**Picking out one of the crystals that contain beryllium by its formation energy**

Target: a formation energy of -0.54 eV/atom, within 0.02 eV/atom, among 8 crystals that contain beryllium. Each candidate is calculated separately with WC in SIESTA.

Earlier calculations give the volume per atom of every candidate, listed below.

| candidate | structure | volume per atom (Å³) |
|---|---|---|
| BeHg3O4 | I-42m | 13.883 |
| La2Be3As4 | P-6m2 | 23.582 |
| BeCd3O4 | I-42m | 13.205 |
| Y2Be3As4 | P-6m2 | 21.209 |
| ZnBeTeSe | P3m1 | 22.695 |
| ZnBe3Se4 | P3m1 | 18.249 |
| LiBeAs | P4/nmm | 14.239 |
| Be3Hg2SeS4 | R3m | 18.794 |

Earlier results for crystals that contain beryllium show that those with a larger volume per atom mostly have a higher formation energy as well. That guides which candidate to try. First candidate: La2Be3As4. Its formation energy comes out at -0.50 eV/atom. That's too high, so next is a crystal with a smaller volume per atom: ZnBeTeSe, at 22.695 Å³. It gives -0.33 eV/atom. With ZnBeTeSe, the result moved off target despite its volume per atom. The search goes on. To bring the result down, Y2Be3As4 was taken next, as its volume per atom of 21.209 Å³ is smaller. It gave -0.50 eV/atom. The result is above the target, so the next candidate should have a smaller volume per atom. Be3Hg2SeS4 has 18.794 Å³ and comes out at -0.54 eV/atom. This result fits, so this crystal is the answer and the search ends.